Among 10 crystals that contain lithium, the one with a formation energy of −1.918 eV/atom, within 0.070 eV/atom, was sought. The formation energy was calculated for one candidate at a time at the PBEsol level with the unnamed plane-wave code.

The candidates are listed below together with their known mean atomic mass.

```
candidate      structure  mean atomic mass (u)
LiBiO2              R-3m                  62.0
LiAl2AgS4            I-4                  37.1
Li3W4O12           Im-3m                  49.9
LiNb2AgO6             R3                  39.7
LiNbBr3         P6_3/mmc                  67.9
LiGaAu      half-Heusler                  91.2
Li2Ga2SeS3            C2                  41.1
Li2F           CdI2 type                  11.0
Li2CdGeO4         Pmn2_1                  32.9
LiAu5              F-43m                 165.3
```

Candidates were selected with the help of earlier results for crystals that contain lithium, which show that a higher mean atomic mass mostly coincides with a higher formation energy.

1. The search was started with Li2CdGeO4, giving −1.808 eV/atom.
2. A crystal with a lower mean atomic mass was required, since the result was too high. For Li2F, with 11.0 u, the calculation yielded −1.870 eV/atom.

Since this result lies within the tolerance, the search was concluded with this crystal.